### Matching a target ionisation energy among films that contain beryllium

The search covers 10 films that contain beryllium. The goal is an ionisation energy of 10.127 eV, within 0.100 eV. Each candidate is calculated in turn with r2SCAN in VASP. The table below gives the mean nearest-neighbour distance of each candidate, taken from earlier calculations.

| candidate | crystal structure | film | mean nearest-neighbour distance (Å) |
|---|---|---|---|
| Zn2BeS3(11-20) | P3m1 | 5.5 Å | 2.161 |
| Zn2BeSeS2(11-20) | P3m1 | 7.5 Å | 2.198 |
| BeCd4Te3Se2(010) | Cm | 8.6 Å | 2.534 |
| ZnBeCdSe3(11-20) | P3m1 | 7.9 Å | 2.339 |
| BeSe(110) | zinc blende | 5.4 Å | 2.177 |
| Zn2BeTeS2(010) | Imm2 | 5.9 Å | 2.275 |
| BeO(001) | P4_2/mnm | 5.4 Å | 1.551 |
| BeF2(0001) | P3_121 | 5.2 Å | 1.469 |
| MgBe2As2(11-20) | P-3m1 | 11.3 Å | 2.339 |
| CaBe2As2(11-20) | P-3m1 | 3.9 Å | 2.345 |

In films that contain beryllium, mean nearest-neighbour distance and ionisation energy mostly move in opposite directions, according to earlier results. So a larger mean nearest-neighbour distance points to a lower ionisation energy. This guides the choice. The search starts with BeCd4Te3Se2(010). The result is 5.782 eV. The value is too low. So the next pick is BeF2(0001), whose mean nearest-neighbour distance is smaller, at 1.469 Å. It gives 10.073 eV. This crystal matches the target. The search ends after two runs.